Among 14 crystals that contain arsenic, the workflow searches for one with a minimum direct gap of 0.73 eV within 0.08 eV. The minimum direct gap is obtained from PBE calculations in CP2K, one candidate at a time. The candidates are listed below together with their mean atomic mass, which does not need to be calculated.

```
candidate	mean atomic mass (u)
AlGa5As6 (Cm)	68.76
Hf2As2S (P-3m1)	107.78
Al2InAsP2 (P3m1)	50.94
Ca2AsI (R-3m)	70.49
LaMnFeIr2As12 (P-1)	90.19
B3SbAsP (P3m1)	43.35
AlGa2SbAs2 (Imm2)	73.01
Li3InMo2As2O14 (P-1)	31.88
Ga2AsP (P-4m2)	61.34
Al4InAs2P3 (R3m)	46.55
Al4Sb3As (P-43m)	68.52
Al3Ga2As3P2 (Cm)	50.71
Na4NbSbAs4 (I222)	60.63
TaNbAs2O8 (Pm)	45.97
```

Previous results for crystals that contain arsenic point to a common trend, in which candidates with a higher mean atomic mass mostly have a smaller minimum direct gap. This trend is used to pick the next candidate.

The first calculation is for AlGa5As6. Its minimum direct gap comes out as 0.29 eV. Because the value is too low, the search turns to Ga2AsP, which has a lower mean atomic mass (61.34 u). The calculation gives 0.70 eV. This value matches 0.73 eV within the tolerance, so this crystal is the one that was looked for.